For H3C4S3N (P2_1/c), we search for the pressure that gives a band gap of 1.03 eV, within 0.02 eV. Each run uses HSE06+D3 in VASP 6.6.1. We can run the calculations only at 0, 0.5, 1 and 2 GPa.

The first run, at 0 GPa, gives 1.27 eV. Our first run sits at an extreme setting, and its value comes out too high. Only settings on one side remain, so we try 1 GPa next, which gives 1.07 eV. We keep going the same way and try 2 GPa, which gives 0.97 eV. We find no setting that hits 1.03 eV. The results for 1 GPa and 2 GPa sit on either side of it, both outside the tolerance. Of the two, 1 GPa is closer, with 1.07 eV. A straight line through both results crosses 1.03 eV near 1.40 GPa.